On the biaxial strain in the (0001) plane at which Ge2SnN4 (R3m) attains a set volume per atom

At which biaxial strain in the (0001) plane does the volume per atom of Ge2SnN4 (R3m) come to 11.77 Å³, within 0.03 Å³? Calculations with PBE, run in Quantum ESPRESSO, are used to answer this. Calculations are possible at 0, +0.8, +1.6 and +2.4 % and at no other setting.

The search begins at 0 %, which gives 11.42 Å³.

The value so far is too low. Since stretching a crystal usually gives it more volume, +0.8 % was run next. It gave 11.56 Å³.

The step went the right way and fell short, so +2.4 % is tried next. It gives 11.86 Å³.

A straight line through the two latest results meets the target at about +1.92 %. The setting +1.6 % is taken as nearest and gives 11.71 Å³.

+1.6 % and +2.4 % are neighbouring settings. The target of 11.77 Å³ lies between their results, but neither is within the tolerance. The closest is +1.6 %, with 11.71 Å³. Linear interpolation between the two results puts the target at about +1.92 %.